# Picking one of the films that contain fluorine by its electron affinity

The question was which of 14 films that contain fluorine had an electron affinity of 3.944 eV, within 0.200 eV. We calculated the electron affinity one candidate at a time, with PBE in CP2K. The crystal structures had been relaxed with PBEsol before these calculations. We started from earlier results. The table gives the band gap for each candidate.

| candidate | crystal structure | film | band gap (eV) |
|---|---|---|---|
| BaLiTeF(100) | P4/nmm | 6.7 Å | 1.6 |
| GaF3(10-10) | R-3c | 4.3 Å | 4.3 |
| SnF2(001) | P4_12_12 | 8.2 Å | 3.7 |
| Si2Ge2F(010) | – | 13 Å, H-capped, F at the surface | 0.4 |
| BaZnAsF(100) | P4/nmm | 8.4 Å | 1.1 |
| LiVF4(110) | I4_1/a | 6.9 Å | 1.0 |
| Si4F(111) | – | 13 Å, H-capped, F at the surface | 0.9 |
| CaF2(001) | Pnma | 7.0 Å | 6.9 |
| TiInF4(110) | P-43m | 7.2 Å | 0.4 |
| CsBiF6(11-20) | R-3 | 8.0 Å | 3.2 |
| SrBrF(100) | P4/nmm | 4.2 Å | 4.9 |
| LuF3(10-10) | P-3m1 | 6.7 Å | 6.8 |
| SrPbF4(11-20) | R-3m | 6.2 Å | 4.4 |
| MgCoF4(010) | Cmmm | 6.6 Å | 0.8 |

Among films that contain fluorine, a larger band gap had mostly gone with a smaller electron affinity in earlier results. We used this to choose.

1. The first candidate was BaZnAsF(100). Its electron affinity came out as 2.564 eV.
2. This was too low. We picked Si2Ge2F(010), with a smaller band gap of 0.4 eV. The result was 6.494 eV.
3. From the last two results, a straight line pointed to a band gap near 0.9 eV. We took Si4F(111), whose band gap was 0.9 eV. It gave 5.686 eV.
4. That was too high. So a crystal with a larger band gap came next: LiVF4(110), with 1.0 eV. It gave 4.069 eV.

The target was met by LiVF4(110), at 4.069 eV. That took four runs in all.